For Zr2HfCo6Si6 (C2/m), the question is which biaxial strain in the (100) plane gives a density of 7.010 g/cm³, to within 0.010 g/cm³. It is answered with PBE calculations in VASP 6.6.1. Runs can be performed only at 0, +1, +2 and +3 %.

The search starts at 0 %, which gives 7.255 g/cm³. Current value: too high. As stretching a crystal usually lowers its density, the search turns to +2 %, which returns 7.085 g/cm³. A straight line through the last two runs reaches the target at about +2.9 %. The nearest available setting is +3 %, which gives 7.008 g/cm³. With 7.008 g/cm³ at +3 %, the target of 7.010 g/cm³ is reached after three runs.